### Which thickness of a film with (110) faces sets the electron affinity of AlN (zinc blende) to a given value

Question: at what thickness of a film with (110) faces does the electron affinity of AlN (zinc blende) reach 2.445 eV, within 0.020 eV? I answered this with HSE06 calculations in VASP. Structures were not relaxed at this level but taken from an r2SCAN relaxation. Only 6.2, 9.3, 12.4 and 15.5 Å can be run, and nothing in between.

The initial calculation at 12.4 Å gives 2.496 eV. Too high. With a single point the direction is unknown, so a second run at 15.5 Å: 2.449 eV. That is within the tolerance of the target, so the search stops here after two runs.